### Solution: choosing the share of O replaced by S that gives TaNbW2O8 (Cmm2) its wanted density

Using r2SCAN in VASP, runs at several settings of share of O replaced by S are made until the density of TaNbW2O8 (Cmm2) lies within 0.10 g/cm³ of 9.29 g/cm³. Runs can be done only at 0, 25, 62.5, 87.5 and 100 %.

A first calculation at 87.5 % yields 6.61 g/cm³. That is too low, and one run alone does not show which way to go, so a second run is made at 100 %. It gives 6.33 g/cm³. The last step went the wrong way, so the next run is at 62.5 %, on the other side. It gives 7.27 g/cm³. The last step went the right way but not far enough, so the next run is at 25 %, further on. It gives 8.42 g/cm³. Not far enough yet, so the search continues past the last setting to 0 %, with 9.23 g/cm³. Since this lies within the tolerance of the target value, no further runs are needed.